### Screening crystals of two elements to match a target Debye temperature

In this example we had 9 crystals of two elements and wanted to find one with a Debye temperature of 382.9 K, within 10.0 K. We calculated the Debye temperature with PET-OMat-S in UPET 0.3.1, one candidate at a time. The table below lists the mean atomic mass of each candidate, which was already known before the search.

```
candidate     structure  mean atomic mass (u)
Al5Fe3           P4/mmm                    38
Zn6Mo             Fm-3m                    70
Li2S               Pnma                    15
ScCo2       cubic Laves                    54
Al2Cu      antifluorite                    39
CrN           rock salt                    33
CuRh            WC type                    83
Si4Pb               R3m                    64
GaIn3              Cmmm                   104
```

We used a trend seen in earlier results for crystals of two elements: those with a higher mean atomic mass mostly had a lower Debye temperature. This guided which candidate we picked.

We began with Al2Cu and obtained a Debye temperature of 426.2 K.

Too high. We moved to a crystal with a higher mean atomic mass and chose ScCo2, at 54 u. Its result was 379.2 K.

This was the crystal we had been looking for, so the search stopped here.